The aim is a density of 3.627 g/cm³ for SiGe (R-3m), with a tolerance of 0.010 g/cm³. The required biaxial strain in the (0001) plane is located by a series of GFN1-xTB calculations in tblite. The settings considered here are restricted to -2, -1, 0, +1 and +2 %.

The search is begun at -2 %, where 3.731 g/cm³ is found. It is known that stretching a crystal usually lowers its density. With the current value too high, the calculation was therefore repeated at 0 %, which yielded 3.629 g/cm³. The target of 3.627 g/cm³ is thus reached at 0 %, with 3.629 g/cm³.